Locating a target effective hole mass among crystals that contain oxygen

Calculations with r2SCAN in VASP, one candidate at a time, are to find which of 16 crystals that contain oxygen has an effective hole mass of 0.541 mₑ within 0.080 mₑ.

The table below lists the band gap of every candidate, taken from earlier calculations.

| candidate | structure | band gap (eV) |
|---|---|---|
| Cu5Ag3O4 | C2 | 0.548 |
| Ta2Zn4O9 | P-3c1 | 3.515 |
| LaYH2O4 | Pm | 4.428 |
| HfTiO4 | P-42_1m | 2.725 |
| CaHfAl2O6 | P4/mmm | 2.611 |
| HfTiSi2O8 | Immm | 1.841 |
| KGaSiO4 | P6_3 | 4.627 |
| HfSiO4 | P-42_1m | 3.715 |
| Na2Zn2O3 | P4_32_12 | 1.818 |
| AlIn3O6 | Cm | 1.746 |
| GaInO3 | R-3 | 2.380 |
| Si2GePbO8 | C2/m | 1.958 |
| Hf3TiO8 | Pm-3m | 1.970 |
| BeTeO4 | I-4 | 3.485 |
| ZrTiSi2N4O2 | P1 | 3.123 |
| Mg2ZrHfTi2O10 | Cm | 3.482 |

For crystals that contain oxygen, earlier results show that a larger band gap mostly goes with a larger effective hole mass, and this guides the choice.

For CaHfAl2O6, the first candidate, the effective hole mass comes out as 0.828 mₑ. Since the result is too high, Hf3TiO8 is taken next, with its smaller band gap of 1.970 eV. It gives 0.669 mₑ. A straight line through the last two results puts the target at a band gap of about 1.454 eV. Of the crystals left, AlIn3O6 comes nearest, at 1.746 eV, and gives 1.503 mₑ. Against expectation from the band gap, the result for AlIn3O6 lies further from the target. Further candidates follow. Since the result lies above the target, the next candidate should have a smaller band gap. The choice is Cu5Ag3O4 (0.548 eV), giving 0.564 mₑ. With this value inside the tolerance, the search is complete after four runs.